One candidate at a time, calculations with MACE-MPA-0 in MACE determine the Debye temperature until one of 11 crystals of the Cu3Au type gives 233.6 K within 10.0 K.

For each candidate, the volume per atom is already known from earlier calculations:

```
candidate  volume per atom (Å³)
VRu3                      13.79
PtMo3                     15.66
Ac3La                     43.27
GaIr3                     14.62
SrSn3                     28.99
Ru3W                      14.58
Co3Ag                     12.63
YGa3                      19.65
NbCo3                     12.16
MgPb3                     29.32
Fe3Mo                     11.61
```

Earlier results for crystals of the Cu3Au type show that those with a larger volume per atom mostly have a lower Debye temperature. This guides the choice of candidates.

A calculation for Fe3Mo, the first candidate, gives a Debye temperature of 382.1 K. The result exceeds the target. The search moves to a larger volume per atom and takes YGa3 (19.65 Å³), which gives 310.5 K. By a linear estimate, the target corresponds to a volume per atom of about 28.29 Å³. Of the candidates left, SrSn3 with 28.99 Å³ comes closest and returns 186.1 K. After three runs, the search stops with no crystal found. The results and the guiding rule give the wanted crystal a volume per atom between 19.65 Å³ and 28.99 Å³, yet none of the untried candidates lies there. SrSn3 comes closest, with 186.1 K.